Matching a wanted volume per atom within a set of crystals of space group R3m

Among 15 crystals of space group R3m, one with a volume per atom of 30.95 Å³, within 0.60 Å³, is sought. Calculations with rev-vdW-DF2 in CP2K are run one candidate at a time.

The table below gives the mean atomic mass of each candidate, which is already known.

```
candidate    mean atomic mass (u)
GeSb2Te2Se2                   104
Ge7Pb3                        113
Y2Pt2SbP                      120
MoSeS                          69
Al2TeSe2                       68
In2TeSe                       109
Hg2TeSe                       152
TaSi4Ge2C3                     47
SiGeP2                         41
ZrSeS                          67
SrCaBr2Cl2                     60
Nb2TeSeS2                      76
ScSbTeSe2                      90
ScSb3Te3Se3                   103
Zn3Cd2Te4Se                   101
```

For crystals of space group R3m, earlier results link the mean atomic mass and the volume per atom. A higher mean atomic mass mostly means a larger volume per atom. The choice of candidates follows this rule.

For Al2TeSe2, the first candidate, the calculated volume per atom is 23.92 Å³. Too low. A crystal with a higher mean atomic mass is next. In2TeSe has 109 u and gives 33.60 Å³. A straight line through the last two points suggests a mean atomic mass of about 98 u. The candidate left that comes nearest is Zn3Cd2Te4Se, with 101 u. It gives 30.85 Å³. This crystal is the one we looked for. The search ends here.